At which biaxial strain in the (11-20) plane does the volume per atom of CrN (WC type) come to 7.940 Å³, within 0.030 Å³? The question is addressed by calculations with AM05, carried out in VASP 6.6.1. Calculations are available only at -2.4, -1.2, 0, +1.2 and +2.4 %, so the question can be answered only for these settings.

The search begins at 0 %, where the result is 7.806 Å³.

It is known that stretching a crystal usually gives it more volume. With the current value too low, the search therefore continues at +1.2 %, where the result is 7.947 Å³.

That value is acceptable, and the search is complete.